## Finding the strain along [0001] under uniaxial stress that gives Hf2WMo3N6 (P3m1) a target density

The target here is a density of 12.166 g/cm³ for Hf2WMo3N6 (P3m1), accepted within 0.006 g/cm³. Runs at different values of the strain along [0001] under uniaxial stress are calculated with PET-OMAD-S in UPET until one meets it. Only the settings -1.6, -0.8, 0, +0.8 and +1.6 % can be computed.

Starting at 0 %, the calculation returns 12.122 g/cm³. So far the value is too low. It is known that stretching a crystal usually lowers its density, and this points to -1.6 % as the next setting. The run there returns 12.184 g/cm³. A straight line through the last two runs reaches the target at about -1.14 %. The nearest available setting is -0.8 %, which gives 12.154 g/cm³. No available setting meets the tolerance. The neighbouring settings -1.6 % and -0.8 % give results on either side of 12.166 g/cm³, and of the two, -0.8 % comes closest with 12.154 g/cm³. Interpolating linearly between them places the target near -1.12 %.